**Finding the biaxial strain in the (001) plane that gives Al4AsP3 (P-4m2) a chosen volume per atom**

Here the biaxial strain in the (001) plane serves as the setting to be tuned. The goal is a volume per atom of 21.602 Å³ for Al4AsP3 (P-4m2), within 0.020 Å³, as calculated with GFN1-xTB in tblite. Only the settings 0, +0.75, +1.5 and +2.25 % are accessible in the calculations.

The first run, at 0 %, gives 21.451 Å³. It is known that stretching a crystal usually gives it more volume. With the current value too low, this fixes the side on which the next setting lies. The run at +1.5 % gave 21.736 Å³. A linear estimate from the last two results points to about +0.79 %. The run at +0.75 %, the closest available setting, gives 21.595 Å³. The result meets the target of 21.602 Å³ within the tolerance. No further run is needed, and the search ends after three runs.